The question here is which of 11 crystals that contain niobium has a density of 7.12 g/cm³, within 0.10 g/cm³. The density is calculated for one candidate at a time with MACE-MPA-0+D3(BJ) in MACE.

Already known for all candidates, the mean atomic mass is collected in the table below.

\begin{tabular}{lrr}
\hline
candidate & structure & mean atomic mass (u) \\
\hline
NbCuS3 & R3c & 50.5 \\
NbAu3Se4 & P-43m & 125.0 \\
Sc2TaNbO8 & I-4 & 41.0 \\
KNbO3 & cubic perovskite & 36.0 \\
NbBiO4 & Pnna & 61.0 \\
LaNbO4 & P-4m2 & 49.3 \\
SrLi2Nb2O7 & I4/mmm & 33.3 \\
TaNb3N4O4 & Cm & 48.3 \\
Hf2TiNbO8 & I-42m & 52.1 \\
Y2TaNbO8 & C222 & 48.3 \\
CsLiNb2O6 & R3 & 42.2 \\
\hline
\end{tabular}

The choice of the next candidate draws on earlier results for crystals that contain niobium: there, a higher mean atomic mass mostly accompanies a higher density.

First, SrLi2Nb2O7 is calculated, giving a density of 4.59 g/cm³. Next comes NbBiO4, chosen for its higher mean atomic mass of 61.0 u because the last result was too low, and it yields 7.12 g/cm³. Since the result is close enough to the target of 7.12 g/cm³, this is the crystal sought, found after two runs.